# Dependence of the mean nearest-neighbour distance of SnSiO4 (Cmmm) on shear strain between [001] and [010]

Calculations with LDA in the unnamed plane-wave code are used to determine the shear strain between [001] and [010] at which SnSiO4 (Cmmm) has a mean nearest-neighbour distance of 1.8057 Å, within 0.0008 Å. Runs can be carried out at 0, +2.25, +4.5 and +6.75 %, and at no other settings.

At +2.25 %, the initial calculation yields 1.8166 Å. This is above the target, and a single run does not show in which direction to move, so a second run is made at +6.75 %. It gives 1.8058 Å. That value is acceptable, and the search is complete.